## Screening films with (100) faces for a chosen value of the work function

Calculations with LDA in the unnamed plane-wave code are used, one candidate at a time, to find which of 13 films with (100) faces has a work function of 4.609 eV to within 0.100 eV. For each candidate, the mean nearest-neighbour distance is already known from earlier calculations and is given in the following table.

```json
[
  {"candidate": "MnO2(100)", "crystal structure": "–", "film": "9 Å, O at the surface", "mean nearest-neighbour distance (Å)": 1.81},
  {"candidate": "HfAl3(100)", "crystal structure": "I4/mmm", "film": "3.9 Å", "mean nearest-neighbour distance (Å)": 2.68},
  {"candidate": "Hf4CN2(100)", "crystal structure": "I4/mmm", "film": "8.9 Å", "mean nearest-neighbour distance (Å)": 2.18},
  {"candidate": "Ta5Nb2W7(100)", "crystal structure": "–", "film": "11 Å, Nb at the surface", "mean nearest-neighbour distance (Å)": 2.68},
  {"candidate": "Ni3SiGe2(100)", "crystal structure": "–", "film": "8 Å, Si at the surface", "mean nearest-neighbour distance (Å)": 2.28},
  {"candidate": "CoGe(100)", "crystal structure": "C2/m", "film": "11.3 Å", "mean nearest-neighbour distance (Å)": 2.32},
  {"candidate": "V2CuO6(100)", "crystal structure": "P-1", "film": "6.7 Å", "mean nearest-neighbour distance (Å)": 1.71},
  {"candidate": "La3Sn7(100)", "crystal structure": "Cmmm", "film": "9.1 Å", "mean nearest-neighbour distance (Å)": 3.10},
  {"candidate": "Ti3Ir3Se2O10(100)", "crystal structure": "–", "film": "10 Å, Se at the surface", "mean nearest-neighbour distance (Å)": 2.00},
  {"candidate": "Co3Pd2PtSO5(100)", "crystal structure": "–", "film": "13 Å, S at the surface", "mean nearest-neighbour distance (Å)": 1.90},
  {"candidate": "Ni2SiGe(100)", "crystal structure": "–", "film": "9 Å, Ge at the surface", "mean nearest-neighbour distance (Å)": 2.30},
  {"candidate": "AlNi3Ge2(100)", "crystal structure": "–", "film": "8 Å, Al at the surface", "mean nearest-neighbour distance (Å)": 2.31},
  {"candidate": "Bi2SeO2(100)", "crystal structure": "I4/mmm", "film": "5.8 Å", "mean nearest-neighbour distance (Å)": 2.37}
]
```

As earlier results for films with (100) faces show, those with a larger mean nearest-neighbour distance tend to have a smaller work function, which serves as a guide in choosing candidates.

With CoGe(100) as the first candidate, the result is 4.795 eV. Since the value is too high, a crystal with a larger mean nearest-neighbour distance is chosen next. This is HfAl3(100), with 2.68 Å, and it gives 4.217 eV. Linear estimation from the last two results gives a mean nearest-neighbour distance of about 2.44 Å. Of the remaining crystals, Bi2SeO2(100), at 2.37 Å, lies nearest, and it yields 4.406 eV. Taken together, the three runs narrow the expected mean nearest-neighbour distance of the wanted crystal to the range between 2.32 Å and 2.37 Å, with 4.609 eV as the aim. None of the candidates not yet tried lies in that range, so the search stops here. The closest value obtained was 4.795 eV, for CoGe(100).